For Si3GeC4 (R3m), the pressure is sought that yields a mean nearest-neighbour distance of 1.803 Å, with a tolerance of 0.003 Å. Answers are obtained from PBEsol calculations carried out with VASP. The set of settings at which runs were possible comprises 0, 5, 10, 15 and 20 GPa and no others.

An initial calculation at 0 GPa yields 1.833 Å. The value obtained so far is too high. Since pressure usually brings the atoms closer together, the next run used 5 GPa, which gave 1.817 Å. A straight line through the last two runs reaches the target at approximately 9.4 GPa. The nearest available setting, 10 GPa, gives 1.804 Å. This falls within the tolerance, and the search is accordingly concluded.